To find which of 9 crystals of three elements reached a formation energy of -1.1586 eV/atom, within 0.0800 eV/atom, candidates were calculated singly with vdW-DF-C09 in SIESTA.

The table below shows the mean nearest-neighbour distance for every candidate, taken from earlier calculations.

| candidate | mean nearest-neighbour distance (Å) |
|---|---|
| AlGaSe5 (I-4) | 2.4892 |
| AlMoN2 (P-3m1) | 2.0644 |
| Al3As2P (P3m1) | 2.4299 |
| Mg2SO (P4/mmm) | 2.3927 |
| LiBiS2 (P4/mmm) | 2.7235 |
| InAu2Pd (P4/mmm) | 2.8823 |
| In3Au8Bi (P-6m2) | 2.8173 |
| NbMnO4 (I-4m2) | 1.9825 |
| WMoO4 (P-6m2) | 2.0373 |

The choice of candidates drew on a pattern seen earlier in crystals of three elements: where the mean nearest-neighbour distance was larger, the formation energy was mostly higher as well. The calculation for NbMnO4, the first candidate, gave -2.3586 eV/atom. Too low, and the search moved to a larger mean nearest-neighbour distance, choosing Al3As2P (2.4299 Å), which gave -0.5173 eV/atom. That was too high, so the next candidate had a smaller mean nearest-neighbour distance: AlMoN2, with 2.0644 Å. It gave -1.1159 eV/atom. This crystal met the target, and the search ended there.